Among 12 crystals with the Heusler structure, the search looks for a net spin moment per atom of 1.08 μB, allowing 0.02 μB. Each candidate is calculated separately with PBE in CP2K 2026.2. The structures used here come from a prior relaxation with PBEsol.

Each candidate has a density of states near the Fermi level from earlier calculations. These are listed below.

```
candidate	DOS within 0.2 eV of the Fermi level (states/eV per atom)
TaRuGe2	1.6
MnPd2Sb	0.4
MnNi2Si	0.6
MnNi2Sn	0.6
Co2NiSi	1.1
VRuGe2	0.4
FeRu2Sn	0.5
MnGaPt2	0.5
TaMn2Al	0.7
MnNi2Ge	0.6
FeRu2Si	0.6
MnRu2Si	0.6
```

The search is guided by earlier results for crystals with the Heusler structure, in which a higher density of states near the Fermi level mostly came with a smaller net spin moment per atom. For MnRu2Si, the first candidate, the net spin moment per atom is 0.75 μB. The result falls short of the target. Next comes MnPd2Sb, whose density of states near the Fermi level is lower at 0.4 states/eV per atom. Result: 1.08 μB. This matches 1.08 μB within the tolerance. The search ends here.